### Candidates from crystals of two elements for a given density

Target: a density of 2.09 g/cm³, within 0.30 g/cm³, for one of 11 crystals of two elements. Calculations are done one at a time with SevenNet-l3i5 in SevenNet 0.13.0.

For each candidate the table gives the mean atomic mass, which is known beforehand.

```
candidate,structure,mean atomic mass (u)
Al2Si,CdI2 type,27
SiO2,I-4,20
FeNi5,P-3m1,58
Si7Ge3,Cm,41
Al2Re,CdI2 type,80
Co7Ru,Im-3m,64
AgPb3,Fm-3m,182
Fe3Ge,Cu3Au type,60
Y3Al2,P4_2/mnm,64
MoSi2,I4/mmm,51
LiO,rock salt,11
```

For crystals of two elements, earlier results link a higher mean atomic mass with a higher density in most cases. Candidates are picked with this in mind. Starting with Al2Si, the density comes out at 2.90 g/cm³. The result is above target. Next comes SiO2, whose mean atomic mass is lower at 20 u, and it gives 2.00 g/cm³. That matches. Search done after two runs.